An elastic constant C13 of 99 GPa, within 8 GPa, is sought among 10 crystals of space group P-6m2. For this purpose, the candidates are calculated individually with SevenNet at the SevenNet-0 level. Earlier calculations provide the mean nearest-neighbour distance of every candidate, as summarised in the table below.

```
candidate  mean nearest-neighbour distance (Å)
Na6BiSb                                   3.15
TaNb5N6                                   2.22
Na6BiP                                    2.99
NiCuIr2                                   2.55
Na6BiAs                                   3.04
VWC2                                      2.15
CoCu7                                     2.37
Hf4AlGaC2                                 2.45
Zr4AlGeC2                                 2.48
Mn3Al3Co2                                 2.39
```

Candidates were chosen with reference to earlier results for crystals of space group P-6m2, which show that a larger mean nearest-neighbour distance mostly goes with a lower elastic constant C13.

The search is started with Na6BiP, which gives 8 GPa.

This result is too low, so a crystal with a smaller mean nearest-neighbour distance is taken next: Zr4AlGeC2, with a mean nearest-neighbour distance of 2.48 Å. It gives 99 GPa.

This crystal is thus the one sought, and no further candidates were calculated. In total, two runs were made.